The task is to find the isotropic strain at which the pressure of ScAl3 (Cu3Au type) reaches 6.0 GPa, within 0.4 GPa. This is determined by calculations with PBE in the unnamed code. Permitted settings for the runs: -3, -2.4, -1.8, -1.2 and -0.6 %.

A first calculation at -3 % yields 9.5 GPa.

So far the value is too high. It is known that compressing the lattice raises the pressure. The next setting is therefore -1.8 %, which gives 5.3 GPa.

Since the results at -3 % and -1.8 % bracket the target, -2.4 % is tried next and yields 7.3 GPa.

Of the available settings, -2.4 % and -1.8 % are neighbours whose results lie on either side of the target of 6.0 GPa, both outside the tolerance. -1.8 % gives the closest value, 5.3 GPa. The target would be reached at about -2.01 % on a straight line between the two results.